At which pressure does LaMnO3 (cubic perovskite) reach a mean nearest-neighbour distance of 2.0990 Å, within 0.0020 Å? I worked this out with CHGNet 0.3.0 calculations in the chgnet package. The setup allows runs at 0, 3, 6, 9 and 12 GPa, but not at any other setting.

The run at 0 GPa came first, with 2.1352 Å. With the current value too high, and given that pressure usually brings the atoms closer together, the sensible next step was 3 GPa. It produced 2.1215 Å. The last two runs, joined by a straight line, point to roughly 7.9 GPa. I used 9 GPa, the closest available, and it gave 2.1023 Å. Right direction, not far enough. Going on to 12 GPa gave 2.0930 Å. Neither of the adjacent settings 9 GPa and 12 GPa gets within the tolerance, although 2.0990 Å lies between what they give. The best of them is 9 GPa, with 2.1023 Å. By linear interpolation the target would be reached at about 10.1 GPa, which is not one of the available settings.

For reference, here are all of these runs in a table, in the order they were done.

| pressure (GPa) | mean nearest-neighbour distance (Å) |
|---|---|
| 0 | 2.1352 |
| 3 | 2.1215 |
| 9 | 2.1023 |
| 12 | 2.0930 |